Among 13 crystals that contain zirconium, one with a mean nearest-neighbour distance within 0.0200 Å of 2.5288 Å is sought. Calculations are performed with SevenNet-l3i5 in SevenNet for a single candidate at a time.

Known values of the mean atomic mass are listed for each candidate in the table below.

| candidate | structure | mean atomic mass (u) |
|---|---|---|
| ZrHfTi2O8 | C222 | 41.12 |
| ZrHfS3O | Amm2 | 63.65 |
| ZrTiSi4 | F222 | 41.91 |
| Ba2ZrSnO6 | Fm-3m | 58.06 |
| ZrSi3O8 | Cm | 25.29 |
| ZrO2 | C2/m | 41.07 |
| ZrSnS3 | R3m | 61.22 |
| ZrSO | P4/nmm | 46.43 |
| Zr5Al2C3 | R-3m | 54.61 |
| ZrCuP | P-62m | 61.91 |
| ZrGeO3 | cubic perovskite | 42.37 |
| ZrNbO4 | R-3m | 41.35 |
| Ba3ZrHf2O9 | P4/mmm | 66.95 |

Earlier results for crystals that contain zirconium show that those with a higher mean atomic mass mostly have a larger mean nearest-neighbour distance. This guides the choice of candidates.

For ZrSnS3, the first candidate, the mean nearest-neighbour distance comes out as 2.4987 Å.

The value is below the target. A higher mean atomic mass is therefore sought, and ZrCuP (61.91 u) is calculated next, giving 2.5211 Å.

It is thus the crystal that was sought, and the search ends here.